The aim of this search is to find the pressure at which the density of FeNi4Ru3 (R-3m) reaches 10.08 g/cm³, within 0.02 g/cm³. Each setting is checked by a calculation with RPBE in VASP. Runs are possible only at the following settings: 0, 2.5, 5 and 7.5 GPa.

The initial run is made at 0 GPa and returns 9.85 g/cm³.

The latest result is too low. The next setting is taken from the side indicated by the fact that pressure raises the density, so the search proceeds to 2.5 GPa, where the value is 9.97 g/cm³.

From the last two points, a linear estimate places the target at roughly 4.8 GPa. The run at 5 GPa, the closest setting on offer, returns 10.08 g/cm³.

With this, the target of 10.08 g/cm³ is met within the tolerance, and no further runs are needed.